**Sheets that contain tin with a given electron affinity**

The electron affinity of 13 sheets that contain tin is calculated one by one with LDA in GPAW 26.7.0 until one comes to 2.4 eV within 0.1 eV. The crystal structures were relaxed beforehand with PBE+D3(BJ). The table lists the band gap of every candidate, taken from earlier calculations.

| candidate | form | band gap (eV) |
|---|---|---|
| TiSnSe4 | 2 layers | 0.00 |
| Hf2TiSnS8 | 2 layers | 0.25 |
| TiSn2S6 | single layer | 0.43 |
| Na2SnH6O6 | single layer | 3.83 |
| TiPtSnSe6 | 3 layers | 0.41 |
| PtSnSe4 | single layer | 0.79 |
| SnSe2 | 2 layers | 0.52 |
| HfSn2Se6 | 2 layers | 0.15 |
| HfSn2S6 | 2 layers | 0.74 |
| ZrSnS4 | 2 layers | 0.00 |
| Pt2SnSe6 | single layer | 0.98 |
| GeSn2Se6 | 2 layers | 0.17 |
| GeSnS4 | 3 layers | 0.75 |

Within sheets that contain tin, earlier data link a larger band gap with a smaller electron affinity in most cases. This guides the choice, and the rule is not applied beyond sheets that contain tin.

1. First candidate: HfSn2Se6, giving 5.9 eV.
2. The result exceeds the target. Next is Na2SnH6O6, whose band gap is larger at 3.83 eV, and it gives 2.4 eV.

With this result the crystal meets the target of 2.4 eV, after two runs in all.